Among 12 crystals of space group Amm2, one with an effective electron mass of 0.267 mₑ to within 0.030 mₑ is sought. Candidates are calculated one after another, using PBEsol in CP2K 2026.2. Structural relaxation preceded the calculations and was carried out with r2SCAN. Earlier calculations give the following values of minimum direct gap for the candidates.

| candidate | minimum direct gap (eV) |
|---|---|
| ZrHf3O8 | 4.6 |
| ZnCdGe4O10 | 1.8 |
| ZrSiSn2O6 | 1.9 |
| KHf2AsO6 | 3.7 |
| PbZrO3 | 2.8 |
| ZrSiGe2O6 | 3.0 |
| KYSn2O6 | 2.0 |
| KYHf2O6 | 4.4 |
| KLaHf2O6 | 3.7 |
| KScSn2O6 | 1.9 |
| ZrSiPb2O6 | 2.1 |
| Y5GaN6 | 0.7 |

For crystals of space group Amm2, earlier results indicate that the effective electron mass is mostly larger where the minimum direct gap is larger. This trend is used to select the next candidate.

The first calculation, for KScSn2O6, gives 0.221 mₑ. With the value too low, the next choice is ZrSiPb2O6, whose minimum direct gap of 2.1 eV is larger. The calculation gives 0.275 mₑ. This lies within the tolerance, which identifies this crystal as the one sought.